## Finding the biaxial strain in the (001) plane at which GaTlAsP (Pmm2) reaches the wanted maximum zone-centre phonon frequency without LO shift

Goal: the biaxial strain in the (001) plane at which the maximum zone-centre phonon frequency without LO shift of GaTlAsP (Pmm2) reaches 294 cm⁻¹, within 1 cm⁻¹. Calculations with MACE-MPA-0 in MACE 0.3.16 answer this. At present, runs can be done only at -1.5, -0.75, 0, +0.75 and +1.5 %.

We start at 0 % and obtain 284 cm⁻¹. Too low. One point gives no direction, so the second run is at +1.5 %, giving 275 cm⁻¹.

By a straight line through the last two points, the target lies near −1.67 %. At −1.5 %, the closest available, the result is 293 cm⁻¹. That lies within tolerance of the target of 294 cm⁻¹. The search ends after three runs.

Summary of all runs so far, in the order they were made:

| strain (%) | max. phonon at Γ, no LO shift (cm⁻¹) |
|---|---|
| 0 | 284 |
| 1.5 | 275 |
| −1.5 | 293 |